We look for the biaxial strain in the (111) plane at which AlCuRu (half-Heusler) has a strain normal to the plane of 4.76 %. A result within 0.50 % of this counts as a match. All runs use PBE in VASP 6.6.1. To answer this, we work with a short list of settings: -3, -1.5, +1.5 and +3 %. No other settings can be used for the runs.

Our first calculation is at +3 %, and the result is −4.84 %.

Let us use what we know from physics. The current value is too low, and a crystal that is stretched in a plane usually gets thinner across it. That points us toward −1.5 %, and the calculation gives 2.41 %.

The last two runs define a straight line, and that line reaches the target near −3.0 %. The closest setting on offer is −3 %. It gives 4.89 %.

This is close enough to the target of 4.76 %, so the search ends after three runs.